The aim is to find, among 10 crystals that contain germanium, one with an effective hole mass of 1.0 mₑ, within 0.1 mₑ. Candidates are calculated one at a time with TPSS in VASP 6.6.1. r2SCAN was used beforehand to relax the crystal structures.

Values of the minimum direct gap from earlier calculations are collected below for all candidates.

```
candidate   structure  minimum direct gap (eV)
GeSn2Te2Se       P3m1                    0.441
ZrHfGe2O8          P2                    3.305
Si7GeC8            Cm                    2.225
Ge4SnTe2S3        R3m                    0.609
Hf3Ge3N8          P-6                    1.704
Mg4SiGeO8        P3m1                    4.242
Ge4Se7S            C2                    2.088
GeSn3O8          Immm                    1.185
Mg2SiGeO6          Cc                    4.044
Hf2GeO6         P-3m1                    2.448
```

Earlier results for crystals that contain germanium show that those with a larger minimum direct gap mostly have a larger effective hole mass, and this guides the choice.

The first candidate is ZrHfGe2O8, with an effective hole mass of 1.6 mₑ. Hf2GeO6 follows, as its minimum direct gap of 2.448 eV is smaller and the last result was too high. The result is 1.0 mₑ. This meets the target: Hf2GeO6 gives 1.0 mₑ, after two runs.